**Searching crystals of space group Pmm2 that contain phosphorus for a crystal with a target bulk modulus**

This search looks through 11 crystals of space group Pmm2 that contain phosphorus for a bulk modulus of 61.4 GPa, within 0.8 GPa. I ran PBEsol calculations in VASP for one candidate after another.

From earlier calculations I already have the volume per atom for every candidate, as shown in the following table.

\begin{tabular}{lr}
\hline
candidate & volume per atom (Å³) \\
\hline
AlGaIn2As3P & 24.66 \\
GaIn3SbP3 & 25.92 \\
GaInSbP & 26.84 \\
AlGa5As4P2 & 21.82 \\
GaInBiP & 28.18 \\
Ga2In2SbAs2P & 26.09 \\
Al2In2Bi3P & 31.32 \\
AlIn3P4 & 24.01 \\
Al2In2Sb3P & 29.29 \\
Al2In2As3P & 24.70 \\
Al2In4As3P3 & 24.91 \\
\hline
\end{tabular}

For crystals of space group Pmm2 that contain phosphorus, earlier results show that a larger volume per atom mostly goes with a lower bulk modulus, and I choose the next candidate on that basis. I began with AlGa5As4P2, whose bulk modulus I calculated as 75.0 GPa. To bring the value down, I picked GaIn3SbP3, with a larger volume per atom (25.92 Å³), and got 60.9 GPa. This is the crystal the search was meant to find, and no further candidates need checking.